CdS (zinc blende): the strain along [111] under uniaxial stress required for a given volume per atom

Calculations with SevenNet-l3i5 in SevenNet 0.13.0 were used to find the strain along [111] under uniaxial stress at which CdS (zinc blende) has a volume per atom of 26.115 Å³, within 0.010 Å³. Calculations are restricted to the settings -1, 0, +1 and +2 %, and no others can be run.

At +1 %, the first run gave 26.299 Å³. The run so far gave a value that is too high, and stretching a crystal usually gives it more volume. This points towards -1 %, which was run next and gave 26.108 Å³. This lies within the tolerance, and the search was stopped after two runs.